This section determines the strain along [111] under uniaxial stress at which LuGa3 (Cu3Au type) has a density of 8.411 g/cm³, within 0.009 g/cm³, using optB88-vdW in VASP. Only the following settings are available for the runs: 0, +1.5, +3 and +4.5 %.

A first run at +4.5 % results in 8.347 g/cm³.

Because stretching a crystal usually lowers its density, a value that is too low calls for a move toward +1.5 %. The run there gives 8.466 g/cm³.

Drawing a straight line through the last two results puts the target near +2.9 %, so the next run is at +3 %. It gives 8.408 g/cm³.

The target of 8.411 g/cm³ is met within the tolerance, and no further runs are needed.